Calculations with PBE in the unnamed plane-wave code were used to find the isotropic strain at which TiSi2 (Fddd) attains a shortest interatomic distance of 2.638 Å, within 0.010 Å. Results can be obtained at -5.34, -5.29, -2.69, 0 and +4.09 %, and at no other settings.

The first run, at -5.29 %, gave 2.405 Å. Because stretching the lattice lengthens the bonds, a value that is too low indicates on which side the next setting should lie. Accordingly, 0 % was tried, with a result of 2.535 Å. A straight line through the last two runs reaches the target at about +4.191 %. The nearest available setting, +4.09 %, gave 2.633 Å. As this falls within the tolerance, no further settings were examined.